Using PET-OMAD-S in UPET 0.3.1, we calculate the linear thermal expansion coefficient at 300 K of 14 crystals that contain tellurium one at a time until one reaches 8.11 ×10⁻⁶/K, within 0.90 ×10⁻⁶/K. The table lists the bulk modulus of every candidate, taken from earlier calculations.

```json
[
  {"candidate": "CdPb3Te4 (R-3m)", "bulk modulus (GPa)": 43},
  {"candidate": "GaInCu2Te4 (I-4)", "bulk modulus (GPa)": 50},
  {"candidate": "HfGeTe (P4/nmm)", "bulk modulus (GPa)": 98},
  {"candidate": "Sr2TeSe (P4/mmm)", "bulk modulus (GPa)": 36},
  {"candidate": "Rb6TeSe2 (Immm)", "bulk modulus (GPa)": 14},
  {"candidate": "Sr4Te3Se (Pm-3m)", "bulk modulus (GPa)": 39},
  {"candidate": "BeTe (zinc blende)", "bulk modulus (GPa)": 58},
  {"candidate": "TaCu3Te4 (P-43m)", "bulk modulus (GPa)": 32},
  {"candidate": "Mg4TeSe3 (Cm)", "bulk modulus (GPa)": 43},
  {"candidate": "InTlTe2 (I4/mcm)", "bulk modulus (GPa)": 24},
  {"candidate": "K4Li4Te3S (I4mm)", "bulk modulus (GPa)": 19},
  {"candidate": "Zn4TeSe3 (P-43m)", "bulk modulus (GPa)": 58},
  {"candidate": "SrPb3Te4 (Pm-3m)", "bulk modulus (GPa)": 35},
  {"candidate": "Ca4Te3Se (Pm-3m)", "bulk modulus (GPa)": 37}
]
```

For crystals that contain tellurium, earlier results link a higher bulk modulus to a smaller linear thermal expansion coefficient at 300 K in most cases. We let this steer the search.

First we calculate SrPb3Te4, which gives a linear thermal expansion coefficient at 300 K of 21.01 ×10⁻⁶/K. We need a lower value, so we choose Zn4TeSe3, with a higher bulk modulus of 58 GPa. Its result is 7.76 ×10⁻⁶/K. This crystal meets the requirement, and we end the search.